# Dependence of the mean nearest-neighbour distance of CdPb3Te4 (Imma) on biaxial strain in the (100) plane

This experiment determines, with r2SCAN in VASP, the biaxial strain in the (100) plane at which CdPb3Te4 (Imma) has a mean nearest-neighbour distance within 0.003 Å of 3.053 Å. No setting other than -2.4, -1.6, -0.8 and 0 % can be used in the runs.

Starting at 0 %, the calculation yields 3.092 Å. At this stage the result is too high, and stretching a crystal usually moves its atoms apart. Setting -0.8 % is therefore run next. It gives 3.073 Å.

Estimate (straight line through the last two runs): about -1.64 %. Next run at -1.6 %, nearest available. Result: 3.053 Å. That lies within the tolerance, and no further runs are needed.

The table below records every run in the sequence in which it was made.

```
strain (%)  mean nearest-neighbour distance (Å)
0                                         3.092
-0.8                                      3.073
-1.6                                      3.053
```